We look for a crystal among 10 phosphorus-doped crystals that contain nitrogen whose change in volume per atom is 3.6 %, to within 0.1 %. Each candidate is calculated in turn, using r2SCAN+rVV10 in the unnamed code. For each candidate, the distance to the site's neighbours is already available from earlier calculations. These values are collected in the following table.

| candidate | crystal structure | defect | mean distance to neighbours (Å) |
|---|---|---|---|
| Mg3N2 | P6_3/mmc | P-doped, cell of 70 atoms | 2.468 |
| W2N3 | P6_3/mmc | P-doped, cell of 40 atoms | 2.460 |
| Ti2AlN | P6_3/mmc | P-doped, cell of 32 atoms | 2.249 |
| NbMo3C2N2 | P3m1 | P-doped, cell of 32 atoms | 2.332 |
| GaN | zinc blende | P-doped, cell of 54 atoms | 2.185 |
| CdSiN2 | Pna2_1 | P-doped, cell of 32 atoms | 2.157 |
| ZrHf2Ta3N6 | P3m1 | P-doped, cell of 48 atoms | 2.367 |
| Y4HfN5 | I4/m | P-doped, cell of 30 atoms | 2.564 |
| KCSN | Pbcm | P-doped, cell of 32 atoms | 1.587 |
| ZnGaNO | Pca2_1 | P-doped, cell of 32 atoms | 2.228 |

Within phosphorus-doped crystals that contain nitrogen, the distances to the site's neighbours and changes in volume per atom from earlier results mostly move in opposite directions. A larger distance to the site's neighbours thus points to a smaller change in volume per atom. This guides which candidate is tried next.

First, P-doped KCSN is calculated. The result is 4.2 %. This is too high. A crystal with a larger distance to the site's neighbours is next: P-doped CdSiN2, with 2.157 Å. It gives 4.2 %. The target is lower than this result. A candidate with a larger distance to the site's neighbours is therefore chosen. P-doped NbMo3C2N2, at 2.332 Å, gives 2.8 %. From a linear estimate through the last two points, the target lies at a distance to the site's neighbours of about 2.232 Å. P-doped ZnGaNO, at 2.228 Å, comes closest and returns 3.9 %. The target is estimated at a distance to the site's neighbours of about 2.256 Å by a straight line through the last two points, and P-doped Ti2AlN, with 2.249 Å, is the closest remaining choice. It gives 3.6 %. This matches the target of 3.6 % within the tolerance. It is the crystal that was sought.